Tuning the mean nearest-neighbour distance of CoNi3Si8 (Pm-3m) through the biaxial strain in the (001) plane

The aim of this part of the work was to locate the biaxial strain in the (001) plane for which the mean nearest-neighbour distance of CoNi3Si8 (Pm-3m) equals 2.3129 Å within a tolerance of 0.0010 Å. The calculations were carried out with PBEsol in VASP. Since runs are possible only at -1.5, -0.75, 0, +0.75 and +1.5 %, the answer is restricted to these values.

Starting at +1.5 %, we obtain 2.3186 Å.
It is known that stretching a crystal usually moves its atoms apart. As the current result was too high, this pointed to 0 % as the next setting, and the run there gave 2.3076 Å.
A straight line through the last two results reaches the target at about +0.72 %. The nearest available setting is +0.75 %, which gives 2.3130 Å.
This value lies within the tolerance, so the search was complete after three runs.